Selection by mean nearest-neighbour distance among crystals that contain antimony

Among 12 crystals that contain antimony, a crystal with a mean nearest-neighbour distance of 2.660 Å is sought, within a tolerance of 0.020 Å. Each candidate is calculated in turn, with r2SCAN in GPAW. As a guide, the mean atomic mass of each candidate is tabulated below.

```
candidate	mean atomic mass (u)
GaIn5Sb6 (P3m1)	114.5
ZnSiBiSb (I2_12_12_1)	106.1
AlGaIn2Sb4 (I-42m)	101.7
NaSbF6 (R-3)	32.3
GaIn2Sb2As (P3m1)	103.0
SbAs (CsCl type)	98.3
AlGa3SbAs3 (Amm2)	72.8
AlSb (wurtzite)	74.4
NbFeSb (half-Heusler)	90.2
Ag3Sb (Pmm2)	111.3
Li2PdSb (F-43m)	60.5
Al2GaSb2As (I-4m2)	73.7
```

For crystals that contain antimony, previous results indicate that the mean nearest-neighbour distance is mostly larger when the mean atomic mass is higher. This is used to order the candidates.

For GaIn5Sb6, the first candidate, the calculation gave 2.784 Å.

Too high. Following the rule of thumb, GaIn2Sb2As was chosen next for its lower mean atomic mass of 103.0 u, and it gave 2.656 Å.

The result matches the target of 2.660 Å, so this is the crystal that was looked for. The search took two runs.